### Search over share of Nb replaced by V for a prescribed mean nearest-neighbour distance in Ta3Nb3AsP5 (Cm)

Calculations with MACE-MPA-0 in MACE 0.3.16 were used to find the share of Nb replaced by V that brings the mean nearest-neighbour distance of Ta3Nb3AsP5 (Cm) to 2.518 Å within 0.004 Å. Calculations are available only at 0, 33.3, 66.7 and 100 %.

The initial calculation at 100 % yields 2.439 Å. An end setting was used first and its value is too low. Only one side is left to search, and 33.3 % comes next, with 2.473 Å. The last step went in the right direction but not far enough, so the next run was made further on, at 0 %. It gives 2.516 Å. This value lies within the tolerance of the target, and the search stops here.